We want to find the share of Ga replaced by Al at which GaInSeS (Pm) has a band gap of 1.19 eV, to within 0.02 eV. The calculations use r2SCAN+D4 in VASP. The geometries come from an earlier relaxation with PBE+D3(BJ). In this set of calculations, runs are possible at 0, 25, 50, 75 and 100 % and nowhere in between.

Starting at 50 %, we obtain 1.44 eV. This lies above the target. To see which way the value moves, we run at 0 % as well and get 1.13 eV. The runs at 0 % and 50 % fall on either side of the target. A run at 25 %, in between, gives 1.19 eV. This is within the tolerance, and no further runs are needed.